# Solution: choosing the strain along [010] under uniaxial stress that gives Co4Ni4Si3Ge (Pm) its wanted uniaxial stress

For Co4Ni4Si3Ge (Pm), find the strain along [010] under uniaxial stress at which the uniaxial stress comes to 4.2 GPa within 0.4 GPa. Each run is a calculation with PBE in VASP 6.6.1. The setting must be one of -2, -1, +1 and +2 %, as no other runs are possible.

To begin, +1 % is tried, giving 2.2 GPa. The value so far is too low. Since more stretching needs more tensile stress, the next setting is +2 %, which gives 4.4 GPa. Since this lies within the tolerance of the target value, no further runs are needed.